**Share of S replaced by Se and the lattice parameter a of Cd4TeS3 (Pmm2): locating a target value**

Exercise: at which share of S replaced by Se does the lattice parameter a of Cd4TeS3 (Pmm2) reach 4.3015 Å, within 0.0080 Å? We answer this with calculations using r2SCAN in VASP. The runs can be done at 0, 33.3, 66.7 and 100 %. No other settings are possible.

The first setting is 66.7 %. The value there is 4.3721 Å. The value is above the target. We do not yet know the direction. A second run at 100 % gives 4.4201 Å. Fit a straight line to the last two points. The target falls at about 18 %. So the next run is at 33.3 %. It gives 4.3277 Å. A straight line through the last two runs reaches the target at about 14 %. The nearest setting available is 0 %. It gives 4.2858 Å. The answer is that no available setting works. The target 4.3015 Å lies between the results of the neighbours 0 % and 33.3 %, and both are outside the tolerance. The closest is 0 %, giving 4.2858 Å. A straight line through the two results reaches the target near 12 %.